Task: find which of 12 crystals of space group P4_12_12 has a band gap of 3.7 eV within 0.2 eV, calculating the band gap with r2SCAN in VASP 6.6.1 for one candidate at a time. Known mean nearest-neighbour distances of the candidates, from earlier calculations:

| candidate | mean nearest-neighbour distance (Å) |
|---|---|
| GeS2 | 2.208 |
| GeSe2 | 2.354 |
| PbH2 | 1.940 |
| TeO2 | 1.885 |
| ZnP4 | 2.244 |
| GeO2 | 1.749 |
| LiScO2 | 1.962 |
| CdP4 | 2.279 |
| GeTe2 | 2.593 |
| SiO2 | 1.612 |
| TiO2 | 1.810 |
| LiAlO2 | 1.800 |

Guide: for crystals of space group P4_12_12, earlier results show a smaller band gap mostly where the mean nearest-neighbour distance is larger.

The first candidate is CdP4, with a band gap of 1.3 eV.

The result is too low. TeO2, with the smaller mean nearest-neighbour distance of 1.885 Å, follows and gives 3.4 eV.

The last two results, joined by a straight line, point to a mean nearest-neighbour distance near 1.829 Å. TiO2, at 1.810 Å, comes nearest and gives 3.8 eV.

The result meets 3.7 eV within the tolerance, and this crystal is the one looked for.